Which of 10 crystals that contain nitrogen reaches a minimum direct gap of 1.90 eV within 0.10 eV? We answer this by calculating each candidate in turn with rSCAN in GPAW. The structures come from a prior relaxation with PBEsol. For every candidate, we know the mean atomic mass in advance, as the table shows.

| candidate | structure | mean atomic mass (u) |
|---|---|---|
| Si5CN8 | F-43m | 18.89 |
| YScInN3 | P3m1 | 48.45 |
| AlIn2N3 | P3m1 | 49.77 |
| ScInN2 | P-4m2 | 46.95 |
| GaAlN2 | R-3m | 31.18 |
| Ga3InN4 | P3m1 | 47.50 |
| Sc5AlN6 | P-6m2 | 27.98 |
| GaIn3N4 | P-43m | 58.78 |
| Y2AlGa3N6 | P3m1 | 41.50 |
| Si3N4 | I-43d | 20.04 |

The search draws on earlier results for crystals that contain nitrogen, in which the minimum direct gap is mostly smaller where the mean atomic mass is higher.

1. GaIn3N4 comes first and gives 0.35 eV.
2. Too low. The next candidate, Y2AlGa3N6, has a lower mean atomic mass (41.50 u) and yields 1.94 eV.

This crystal is the one the search looks for, so it ends here.